## Adjusting pressure to obtain a given lattice parameter a for P3N5 (Imm2)

Aim: the pressure that brings the lattice parameter a of P3N5 (Imm2) to 2.613 Å, within 0.001 Å. Method: PBEsol in VASP 6.6.1. The protocol allows runs at 0, 2, 4 and 6 GPa and at no other settings.

I begin with a run at 0 GPa and obtain 2.618 Å. The result so far is too high. Since pressure usually shortens the lattice parameters, I move to 2 GPa, which gives 2.613 Å. That meets the target of 2.613 Å within the tolerance, and the search ends after two runs.